At which biaxial strain in the (001) plane does Hf2Ti3N5 (C2/m) reach a mean nearest-neighbour distance of 2.114 Å, within 0.001 Å? I worked this out with PBEsol calculations in VASP. Only -2.4, -1.6, -0.8 and 0 % are available as settings for these runs.

At 0 %, the first result was 2.128 Å.

With the current value too high, and given that stretching a crystal usually moves its atoms apart, the sensible next step was −1.6 %. It produced 2.114 Å.

Since that falls inside the tolerance, no further runs were needed. In total it took two runs.